We look for the biaxial strain in the (001) plane that gives SrSbP (P4/nmm) a volume per atom of 29.3 Å³, within 0.1 Å³. Each run is a PBEsol calculation in VASP. Runs were possible at a fixed set of settings only. These were 0, +0.8, +1.6 and +2.4 %.

The search begins at 0 %, with a result of 28.1 Å³. The search tries +1.6 % next and gets 28.9 Å³. The reason for this choice is simple. The value was too low, and stretching a crystal usually gives it more volume.

A straight line through the last two runs hits the target at about +2.40 %. The nearest available setting is +2.4 %. It gives 29.3 Å³. This is close enough to the target of 29.3 Å³. The search stops after three runs.